## Screening crystals that contain zinc for a target volume per atom

Which crystal should we pick? The candidates are 8 crystals that contain zinc. The goal is a volume per atom of 18.72 Å³, within 0.60 Å³. We compute the volume per atom of each candidate separately, with PBE in VASP. To guide the choice, we use the mean atomic mass. It is known for all candidates, as listed below.

| candidate | mean atomic mass (u) |
|---|---|
| MgZn2O3 (Ama2) | 33.8 |
| ZnFePBr (Cm) | 58.0 |
| MgZnCd2O4 (P3m1) | 47.3 |
| Zn4TeSeS2 (Pm) | 66.5 |
| ZnGa2PbO6 (P-6m2) | 50.8 |
| SrMgZnN2 (P2/c) | 41.1 |
| Cs6ZnSe4 (P6_3mc) | 107.2 |
| MgZn5Te6 (Cm) | 93.1 |

For crystals that contain zinc, past results show a trend. When the mean atomic mass is higher, the volume per atom is mostly larger as well. We let this guide the search.

Candidate one is SrMgZnN2, with a result of 14.24 Å³. To bring the value up, the next candidate has a higher mean atomic mass: ZnGa2PbO6 (50.8 u). The result is 12.54 Å³. The value for ZnGa2PbO6 went the wrong way. A rule of thumb is only a tendency. Clearly the mean atomic mass is not the whole story. We keep searching. Since the value is too low, a crystal with a higher mean atomic mass is chosen next. This is Zn4TeSeS2, with 66.5 u, and it gives 23.21 Å³. Fit a straight line to the last two points. The target falls at a mean atomic mass of roughly 59.9 u. We pick ZnFePBr (58.0 u), the nearest one left. We get 18.74 Å³. That is our crystal. In total we made four runs.